### Screening crystals that contain lithium for a target longitudinal speed of sound

Problem: find a crystal among 12 crystals that contain lithium with a longitudinal speed of sound of 1.879 km/s, within 0.200 km/s. Method: calculate the longitudinal speed of sound with PET-OMat-S in UPET 0.3.1, candidate by candidate.

The volume per atom of the candidates, from earlier calculations, is as follows.

| candidate | volume per atom (Å³) |
|---|---|
| LiCu4S4 (P-3m1) | 16.1 |
| Na4Li8Hg3Pb (Pm-3m) | 21.0 |
| Li2AlGaO4 (Pmn2_1) | 10.6 |
| LiMgSb (half-Heusler) | 21.4 |
| Li2ZrMoO6 (R3) | 11.0 |
| Li2HgI4 (P-42m) | 38.5 |
| Li2Ga2TeSe3 (Fmm2) | 25.3 |
| Li2AlGaTeSe3 (P1) | 25.5 |
| Li2MnAlO4 (Pmn2_1) | 10.8 |
| NaLi3Cl4 (Pm-3m) | 18.8 |
| Li5HfP3 (C2/c) | 17.6 |
| Li2In5Ag (I4/mmm) | 22.1 |

The choice is guided by earlier results for crystals that contain lithium, in which a larger volume per atom mostly comes with a lower longitudinal speed of sound. First, LiCu4S4 is calculated. The result is 4.061 km/s. To bring the value down, we pick a crystal whose volume per atom is larger: Li2Ga2TeSe3, at 25.3 Å³. The result is 3.693 km/s. The result is above the target. We therefore turn to a crystal with a larger volume per atom, namely Li2HgI4 (38.5 Å³), and obtain 1.929 km/s. Since this result lies within the tolerance, this crystal is the one sought.